Using VASP with PBEsol, we search for the pressure at which the transverse speed of sound of Au (fcc) comes to 1.15 km/s within 0.01 km/s. Runs can be carried out at 0, 1.5, 3, 4.5 and 6 GPa but not in between or beyond these settings.

At 0 GPa, the starting point, the result is 1.11 km/s.

With the first run already at an end of the range and its value too low, there was just one direction left to go. Moving that way to 3 GPa gave 1.17 km/s.

A straight line through the last two runs reaches the target at about 2.0 GPa. The nearest available setting is 1.5 GPa, which gives 1.14 km/s.

That is within the tolerance, so the search stops here.